I ask at which biaxial strain in the (001) plane the mean nearest-neighbour distance of LaAlSi (I4_1md) reaches 2.718 Å, within 0.001 Å, and answer it with PET-OMat-S calculations in UPET 0.3.1. Calculations can be done at -1, 0, +1 and +2 % and at no other settings.

I start at 0 % and obtain 2.723 Å. This lies too high, but from one point I cannot tell which way the setting should move. A second run at +1 % gives 2.718 Å. The result falls inside the tolerance, and I stop the search at this point.